We look for the pressure that gives ScInPI (P4mm) a density of states near the Fermi level of 0.327 states/eV per atom, within 0.009 states/eV per atom, using rev-vdW-DF2 calculations in VASP. The available runs cover 0, 1.5, 3 and 4.5 GPa and nothing in between.

At 0 GPa, the first calculation yields 0.100 states/eV per atom. With the first run at an extreme setting already falling short, the search can move in one direction only. It continues with 3 GPa and obtains 0.333 states/eV per atom. This result falls inside the tolerance, and the search stops here. Between the runs, interpolation puts the exact value of 0.327 states/eV per atom at about 2.92 GPa.